This search looks for the pressure that brings the minimum direct gap of Si2N2O (Cmc2_1) to 6.10 eV, to within 0.08 eV, using r2SCAN calculations in GPAW. Before these calculations, all structures had been relaxed with PBEsol. Runs are available only at the following settings: 0, 4, 8 and 12 GPa.

A first calculation at 0 GPa gives 5.61 eV.
With the first run at an end of the range and its value too low, only one direction is left to explore. The workflow continues with 4 GPa: 5.93 eV.
A straight line through the last two runs reaches the target at about 6.1 GPa. The nearest available setting is 8 GPa, which gives 6.32 eV.
Between 4 GPa and 8 GPa the result passes the target of 6.10 eV, but both values stay outside the tolerance and no further setting is available. The best result is 5.93 eV, at 4 GPa. A straight line through the two results reaches the target at about 5.7 GPa.

For reference, the runs described above appear below in the order of execution.

```
pressure (GPa)  minimum direct gap (eV)
0                                  5.61
4                                  5.93
8                                  6.32
```